The pressure at which Si2Ge5Sn (R3m) has a lattice parameter a of 4.08 Å (tolerance 0.01 Å) is determined from a series of PBE calculations with CP2K. Calculations are available only at 0, 1.5, 3 and 4.5 GPa.

The first run, at 0 GPa, gives 4.11 Å. It is known that pressure usually shortens the lattice parameters. As the value so far is too high, the search continued with 1.5 GPa. The result was 4.08 Å. This satisfies the tolerance for the target value 4.08 Å, and the search ends after two runs.